Calculations with PBEsol in the unnamed code are used to find which of 10 crystals of space group R-3m has a shortest interatomic distance of 2.815 Å. Candidates are taken one by one, and a deviation of up to 0.040 Å is accepted.

The mean atomic mass of every candidate is known beforehand:

| candidate | mean atomic mass (u) |
|---|---|
| Bi | 209.0 |
| Sn2Rh3S2 | 87.2 |
| GeP3 | 41.4 |
| Co7W6 | 116.6 |
| In2Co3S2 | 67.2 |
| YAl3 | 42.5 |
| Ga2O3 | 37.5 |
| YZnPO | 50.3 |
| CuCrO2 | 36.9 |
| TlGaO2 | 76.5 |

Among crystals of space group R-3m, a higher mean atomic mass mostly goes with a larger shortest interatomic distance, according to earlier results. The search uses this as a guide. The first candidate is TlGaO2. Its shortest interatomic distance comes out as 2.039 Å. Since the value is too low, Bi is chosen next for its higher mean atomic mass, 209.0 u. It gives 3.063 Å. That is too high, so the next candidate has a lower mean atomic mass: Co7W6, with 116.6 u. It gives 2.347 Å. Given the rule of the search and the results of three runs, the wanted mean atomic mass should be between 116.6 u and 209.0 u. No candidate that has not yet been tried has a value in that span, so the search ends without a match. The best result was 3.063 Å, for Bi.